At what biaxial strain in its plane is the mean nearest-neighbour distance of PtSn2Se2S4 (single layer) equal to 2.500 Å, within 0.001 Å? PBE calculations in the unnamed code give the answer. Calculations can be done at -1.6, -0.8, 0, +0.8 and +1.6 % and at no other setting.

The first run, at +0.8 %, gives 2.508 Å. The value so far is too high. Since stretching a crystal usually moves its atoms apart, the next setting is 0 %. It gives 2.503 Å. A straight line through the two latest runs points to about -0.48 %. The run at -0.8 %, closest to it, gives 2.498 Å. Neither neighbour is within the tolerance: -0.8 % and 0 % bracket 2.500 Å but both miss. Closest: -0.8 %, at 2.498 Å. A straight line between the two gives roughly -0.48 %.